## Th2BiN2 (I4/mmm): adjusting pressure to reach a set maximum zone-centre phonon frequency without LO shift

The question was at which pressure the maximum zone-centre phonon frequency without LO shift of Th2BiN2 (I4/mmm) reaches 553.9 cm⁻¹, within 1.0 cm⁻¹. We answered it with r2SCAN calculations in VASP. The possible settings were 0, 1, 2 and 4 GPa, and runs were restricted to these.

At 2 GPa, the first calculation gave 561.0 cm⁻¹. Because the value was too high and one run gave no direction, we made a second run at 1 GPa. It came out at 556.0 cm⁻¹.

The change was in the right direction and not large enough, so the next run went further, to 0 GPa, giving 550.7 cm⁻¹. The search ended without a match. The target of 553.9 cm⁻¹ lay between the results for 0 GPa and 1 GPa, which are adjacent settings, yet both missed the tolerance. 1 GPa came closest at 556.0 cm⁻¹. Linear interpolation put the target at about 0.6 GPa.